Screening of crystals of space group I-4m2 that contain sulfur for a given minimum direct gap

Calculations with GLLB-SC in GPAW are made for one candidate at a time to find which of 13 crystals of space group I-4m2 that contain sulfur has a minimum direct gap of 2.17 eV to within 0.10 eV. Prior to these calculations, all structures had been relaxed with PBEsol.

The mean atomic mass is already known for all candidates and is listed as follows.

| candidate | mean atomic mass (u) |
|---|---|
| Zn2HgS3 | 71.3 |
| Cd2HgSeS2 | 94.8 |
| MgZn2SeS2 | 49.7 |
| Mg3Te2S | 60.0 |
| MgHg2SeS2 | 94.8 |
| MgCd2S3 | 57.6 |
| MgZn2S3 | 41.9 |
| Zn2CdSeS2 | 64.4 |
| Y2MoGeS8 | 50.2 |
| ZnCd2SeS2 | 72.2 |
| Zn2CdS3 | 56.6 |
| MgCd2SeS2 | 65.4 |
| Zn3Te2S | 80.6 |

Earlier results for crystals of space group I-4m2 that contain sulfur show that those with a higher mean atomic mass mostly have a smaller minimum direct gap. This guides the choice of candidates. Run 1: MgHg2SeS2, 1.03 eV. The value falls short of the target. Next is Zn3Te2S, which has a lower mean atomic mass (80.6 u). Result: 1.94 eV. A straight line through the last two results puts the target at a mean atomic mass of about 77.0 u. Of the remaining candidates, ZnCd2SeS2 (72.2 u) is nearest. It gives 2.16 eV. This crystal meets the target, and no further candidates need to be checked.